Search over strain along [0001] under uniaxial stress for a target transverse strain of WC (WC type)

Calculations with PBE in VASP 6.6.1 were used to find at which strain along [0001] under uniaxial stress the transverse strain of WC (WC type) came to 0.6 %, within 0.1 %. The settings open to the runs were limited to -2.4, -1.2, +1.2 and +2.4 %.

The first run, at -1.2 %, gave 0.2 %. At this point the result was too low. It is known that a crystal that is stretched in one direction usually shrinks across it, so the search moved to -2.4 %. This gave 0.5 %. The result matched the target of 0.6 % within the tolerance, and no further runs were made.